The aim here is to find the pressure for which SnAs (rock salt) has a maximum zone-centre phonon frequency without LO shift of 72.24 cm⁻¹, within 2.00 cm⁻¹, using PET-MAD-S 1.6 calculations in UPET. Runs are limited to 0, 1.5, 3 and 4.5 GPa, and no intermediate settings are available.

We begin at 0 GPa, which gives 48.67 cm⁻¹. A value that is too low at the outermost setting leaves only one direction for the search. The next run therefore used 1.5 GPa, and the value obtained was 61.87 cm⁻¹. The last two results define a straight line that meets the target at about 2.7 GPa. At 3 GPa, the nearest setting available, the value is 71.60 cm⁻¹. With this, the target of 72.24 cm⁻¹ is met within the tolerance, and the search stops here.